Among 10 crystals that contain nitrogen, one with a refractive index of 2.613 within 0.040 is sought. PBEsol calculations in the unnamed plane-wave code, one candidate at a time. From previous calculations, the candidates have the following minimum direct gaps:

```
candidate          minimum direct gap (eV)
ScAl2B2N5 (R3m)                        2.8
Si3Ge3N8 (R-3m)                        1.6
Sc2GaIn2N5 (R-3m)                      1.7
Mg2SiGeN4 (Pc)                         3.6
CaAlNO (Pmc2_1)                        2.3
Ge3N4 (Fd-3m)                          2.1
Si3Ge3N8 (P-6)                         3.2
Sc2InBN4 (R-3m)                        1.9
Ti2N2O (Cmc2_1)                        2.2
Si2Ge3SnN8 (Pm)                        2.2
```

The search is guided by earlier results for crystals that contain nitrogen: where the minimum direct gap is larger, the refractive index is mostly lower.

1. The first candidate, Sc2GaIn2N5, gives 3.064.
2. The value is above the target, so the next candidate has a larger minimum direct gap. This is CaAlNO (2.3 eV), which gives 2.069.
3. Since the result falls short, the next pick has a smaller minimum direct gap: Sc2InBN4 at 1.9 eV, yielding 3.195.
4. A straight line through the last two results puts the target at a minimum direct gap of about 2.1 eV. Nearest among those left is Ge3N4 (2.1 eV), giving 2.633.

Close enough to 2.613, so this is the crystal sought.